To find a crystal among 12 crystals that contain tin with an effective electron mass of 0.19 mₑ to within 0.02 mₑ, sequential PBE+D3 calculations were carried out in CP2K. Values of the band gap from earlier calculations were available for all candidates and are given below.

| candidate | structure | band gap (eV) |
|---|---|---|
| Si2GeSnO8 | P3 | 3.240 |
| ZnCdSn2O6 | R3 | 0.945 |
| ZnSnBr6 | R3 | 1.611 |
| CaZnSn2O4 | I4mm | 1.569 |
| CdSnO3 | C2/m | 0.389 |
| SnSiO4 | F-43m | 2.694 |
| SiGeSn2O8 | P1 | 2.385 |
| Sn2Se3S | P-3m1 | 0.589 |
| Sn3SeS5 | P3m1 | 0.785 |
| Cd4SiSnO8 | F-43m | 0.447 |
| Mg4SiSnO8 | F-43m | 3.033 |
| BaSn2PbO6 | I-42m | 0.940 |

Earlier results for crystals that contain tin showed that those with a larger band gap mostly had a larger effective electron mass. This trend guided the choice of candidates.

The calculation for BaSn2PbO6, the first candidate, yielded 0.56 mₑ. The value lay above the target, and the search moved to a smaller band gap. The candidate CdSnO3, with a band gap of 0.389 eV, gave 0.14 mₑ. Drawing a straight line through the last two results gave an estimated band gap of about 0.455 eV. The closest remaining candidate was Cd4SiSnO8, with 0.447 eV, which gave 0.19 mₑ. The result met the target of 0.19 mₑ within the tolerance, and this crystal was taken as the one sought.